For Si (diamond), the biaxial strain in the (111) plane that gives a density of 2.259 g/cm³, within 0.007 g/cm³, is sought with modified Tersoff calculations in LAMMPS. Runs can be made at -2, -1, 0, +1 and +2 % and at no other settings.

The first run, at 0 %, gives 2.326 g/cm³. It is known that stretching a crystal usually lowers its density. With the current value too high, the next setting is +1 %, giving 2.290 g/cm³. A linear estimate from the last two runs puts the target near +1.9 %. The closest setting, +2 %, yields 2.255 g/cm³. The result lies within tolerance, and the search is complete after three runs.